What biaxial strain in the (010) plane gives H4C9N2O (C2/m) the strain normal to the plane we are after

The aim was a strain normal to the plane of -0.27 % for H4C9N2O (C2/m), within 0.04 %, by adjusting the biaxial strain in the (010) plane. All runs were r2SCAN+D3(BJ) calculations in the unnamed code. Bear in mind that the only settings available for runs are -2, -1, +1 and +2 %.

I started at -1 %, which gave 0.26 %. So far the value had come out too high. As a crystal that is stretched in a plane usually gets thinner across it, the sensible next step was +2 %, and that run gave -0.37 %. The runs at -1 % and +2 % lie on either side of the target. A run at +1 %, between the two, gave -0.27 %. That falls within the tolerance, so no further runs were needed.

I've listed every run below in the order it was carried out.

| strain (%) | normal strain (%) |
|---|---|
| -1 | 0.26 |
| 2 | -0.37 |
| 1 | -0.27 |